# Lattice parameter a of Nb2AsP (Cm) as a function of share of Nb replaced by Hf

This record follows a search for the share of Nb replaced by Hf that brings the lattice parameter a of Nb2AsP (Cm) to 12.084 Å, within 0.004 Å. All runs used PET-MAD-S 1.6 in UPET 0.3.1. Calculations are available only at the following settings: 0, 5.56, 8.33 and 16.67 %.

Starting at 8.33 %, we obtain 12.098 Å.

Too high. Since one point says nothing about the direction, we make a second run at 5.56 %, which gives 12.085 Å.

With this result the target of 12.084 Å is met, and the search ends.